Calculations with PBE in VASP, one candidate at a time, are used to find which of 12 crystals of four elements has a volume per atom of 24.7 Å³, allowing 0.9 Å³. What is known beforehand is the mean atomic mass of each crystal, listed in the table below.

```
candidate   structure  mean atomic mass (u)
AlGaIn2Sb4       P3m1                   102
Cs2CdPbCl6     P4/mmm                    80
MoSn3TeS7         R3m                    67
Zn5PbTe5Se       P3m1                   104
YMgCdAu         F-43m                   106
Y2AlInN4           Cm                    47
Li2TiWO6           R3                    34
Y2ScAlN4         P2/m                    38
TaNb2Al7Cu         Cm                    56
BaZnFeAs2        Pnma                    82
B4BiSbAs2       P-42m                    65
ZrTi2VC4         Pmmm                    36
```

Past results for crystals of four elements suggest that a higher mean atomic mass mostly comes with a larger volume per atom. The search leans on that tendency when picking candidates.

For Cs2CdPbCl6, the first crystal tried, the result is 33.8 Å³. The value lies above the target. A lower mean atomic mass is needed, and TaNb2Al7Cu, with 56 u, gives 16.0 Å³. Drawing a straight line through the two latest results suggests a mean atomic mass of roughly 68 u. The nearest remaining candidate is MoSn3TeS7, at 67 u, which yields 25.2 Å³. The result sits close enough to the target to settle the matter, and the search ends with this crystal after three runs.